Among 11 crystals of space group Amm2, I search for a density of 4.069 g/cm³ within 0.300 g/cm³, using PET-MAD-S 1.6 in UPET for one candidate after another.

The table gives the known mean atomic mass of each candidate.

\begin{tabular}{lr}
\hline
candidate & mean atomic mass (u) \\
\hline
LiGaS2 & 35.2 \\
La3GaIn2Pt3 & 144.6 \\
Ni2Cu3AgSn2 & 81.7 \\
Y3Sc6GaN10 & 37.3 \\
AlIn3P4 & 61.9 \\
Ga4SbAs3 & 78.2 \\
Al4AsP3 & 34.5 \\
Y2AlIn3N6 & 52.8 \\
ZnCu5BiAsP2 & 72.9 \\
Ti2NiPd3Ge3 & 76.8 \\
TiAl4W & 56.6 \\
\hline
\end{tabular}

Among crystals of space group Amm2, those with a higher mean atomic mass have mostly shown a higher density in earlier results. I relied on this when selecting candidates. For Ga4SbAs3, the first candidate, I get 5.338 g/cm³. That is too high, so I take a crystal with a lower mean atomic mass next: AlIn3P4, with 61.9 u. It gives 4.224 g/cm³. So this crystal is the one I was looking for, found after two runs.